At which strain along [010] under uniaxial stress does the volume per atom of PbO (Pbcm) come to 19.780 Å³, within 0.020 Å³? Calculations with rev-vdW-DF2 in VASP answer the question. A run is possible at -1, 0, +1 and +2 %, and at no setting in between or beyond.

The search begins at +2 %, which gives 19.904 Å³.

Because the value is too high and stretching a crystal usually gives it more volume, the search chooses +1 % next. That run returns 19.773 Å³.

This value falls within the tolerance of the target, so the search ends here after two runs.